# Thickness of a film with (11-20) faces as a handle on the surface energy of ScAlN2 (R3m)

Task: find the thickness of a film with (11-20) faces at which the surface energy of ScAlN2 (R3m) reaches 1.465 J/m², within 0.004 J/m². Each trial is a PET-OMAD-S calculation in UPET. Keep in mind that calculations are possible at 6.6, 8.2, 9.8 and 11.5 Å only.

The search begins at 8.2 Å, which gives 1.508 J/m². Next, to find out which way to move from a value that is too high, we run at 11.5 Å: 1.447 J/m².

The runs at 8.2 Å and 11.5 Å bracket the target. Between them, at 9.8 Å, the result is 1.467 J/m². Since this is within the tolerance, no further runs are needed. In total the search took three runs.